We look for the biaxial strain in the (001) plane at which TiTaSiGe (Pmmm) has a density of 8.44 g/cm³ (to within 0.02 g/cm³), using MACE-MPA-0 in MACE. Runs can be performed at -2, -1, 0, +1 and +2 %, but not at any intermediate setting.

Starting at -1 %, we obtain 8.65 g/cm³.

So far the value is too high. We know that stretching a crystal usually lowers its density, so the search continues with +1 % and obtains 8.50 g/cm³.

The last two runs suggest, on a straight line, a setting of about +1.8 %. We use +2 % and get 8.43 g/cm³.

This is within the tolerance, so the search ends here after three runs.

Below is a summary of every run so far, listed in the order they were done.

```
strain (%)	density (g/cm³)
-1	8.65
1	8.50
2	8.43
```